My aim is a crystal among 11 crystals of space group C2/m that contain nitrogen with a density of 5.01 g/cm³, give or take 0.20 g/cm³. I run SevenNet-0 calculations in SevenNet for one candidate after another. Here is the mean atomic mass of every candidate, known in advance.

| candidate | mean atomic mass (u) |
|---|---|
| YSc2InN4 | 43.7 |
| Zr3TiNb2N6 | 49.3 |
| HfNb5N6 | 60.6 |
| Sc4GaN5 | 32.0 |
| HfTa5N6 | 97.3 |
| Ti6AlN7 | 29.4 |
| Ti5Cr2N7 | 31.5 |
| GaInN2 | 53.1 |
| AlGa6N7 | 38.8 |
| WMo2N3 | 69.6 |
| Zr4Hf2C3N3 | 66.7 |

Earlier results for crystals of space group C2/m that contain nitrogen show that those with a higher mean atomic mass mostly have a higher density, and I used this to guide my choice.

First I calculated YSc2InN4, and the density is 5.73 g/cm³.

Since the result is too high, I moved to AlGa6N7, whose mean atomic mass is lower at 38.8 u. The result is 6.77 g/cm³.

Against the rule of thumb, AlGa6N7 took the result further from the target. The mean atomic mass is clearly not the only factor, and the search goes on. Since the result is too high, I moved to Ti6AlN7, whose mean atomic mass is lower at 29.4 u. The result is 5.13 g/cm³.

This is the crystal I was looking for, so the search ends after three runs.